The band gap of AlN (wurtzite) is to be brought to 3.91 eV, within 0.01 eV, by choosing the strain along [11-20] under uniaxial stress. Calculations use PBE in VASP 6.6.1. Only the settings -1, 0, +1 and +2 % are available for calculation.

Starting at 0 %, the result is 4.06 eV. The value lies too high. To find which way to go, the next run is at +1 %, and it gives 3.98 eV. A straight line through the last two runs reaches the target at about +1.9 %. The nearest available setting is +2 %, which gives 3.91 eV. The deviation from 3.91 eV is within the tolerance. In total, the search took three runs.